# Locating a prescribed maximum zone-centre phonon frequency without LO shift among crystals of space group Pm-3m

Of 10 crystals of space group Pm-3m, one with a maximum zone-centre phonon frequency without LO shift of 544.23 cm⁻¹, within 10.00 cm⁻¹, is sought. Each candidate is calculated in turn with PBEsol in VASP.

For each candidate, the mean nearest-neighbour distance is already available from earlier calculations:

```
candidate,mean nearest-neighbour distance (Å)
GaCo3N,2.001
MgNi3Si,2.263
TiCr3N4,2.060
Lu3InP,2.725
Ba3PN,2.904
Ca3PN,2.528
Sr3PN,2.715
Y3InN,2.577
Ti3InC,2.274
Ti4CN3,2.113
```

Among crystals of space group Pm-3m, a larger mean nearest-neighbour distance has mostly gone with a lower maximum zone-centre phonon frequency without LO shift in earlier results. The choice of candidate follows this trend.

For Sr3PN, the first candidate, the maximum zone-centre phonon frequency without LO shift is 280.66 cm⁻¹. The result falls short of the target. Next: MgNi3Si, whose mean nearest-neighbour distance is smaller (2.263 Å). Result: 550.85 cm⁻¹. The target is 544.23 cm⁻¹, and this crystal meets it. Total: two runs.